# Crystals that contain zinc: finding a match for a target minimum direct gap

Goal: find, among 12 crystals that contain zinc, a crystal with a minimum direct gap of 1.00 eV, within 0.05 eV. We run PBEsol in VASP 6.6.1 on one candidate at a time. The table below collects the mean nearest-neighbour distance of the candidates, as found in earlier calculations.

| candidate | structure | mean nearest-neighbour distance (Å) |
|---|---|---|
| Mg2ZnCdSe4 | Pm | 2.5131 |
| MgZn3CdS5 | R3m | 2.3509 |
| MgZnHgTe3 | Imm2 | 2.7197 |
| Ba2ZnMoO6 | Fm-3m | 2.1319 |
| ZnBeTe2 | P-4m2 | 2.4962 |
| Zn2Pb3Se2S3 | Cm | 2.4808 |
| MgZn2CdS4 | R3m | 2.3625 |
| CaZnO2 | R3m | 2.0278 |
| Zn5PbTe6 | P3m1 | 2.6658 |
| MgZnCd3Te5 | R3m | 2.7489 |
| TiZnGaIr | F-43m | 2.6412 |
| Zn5Te3Se2 | Cm | 2.5179 |

So to pick the next candidate, we lean on what earlier results show for crystals that contain zinc: those with a larger mean nearest-neighbour distance mostly have a smaller minimum direct gap.

1. We start with Mg2ZnCdSe4, and its minimum direct gap comes out at 1.33 eV.
2. Too high. Next is TiZnGaIr, whose mean nearest-neighbour distance is larger at 2.6412 Å, and it gives 0.59 eV.
3. A linear estimate from the last two runs points to a mean nearest-neighbour distance of around 2.5702 Å. So next is Zn5Te3Se2, at 2.5179 Å, and the result is 1.02 eV.

So the search stops here: this crystal is the one, found after three runs.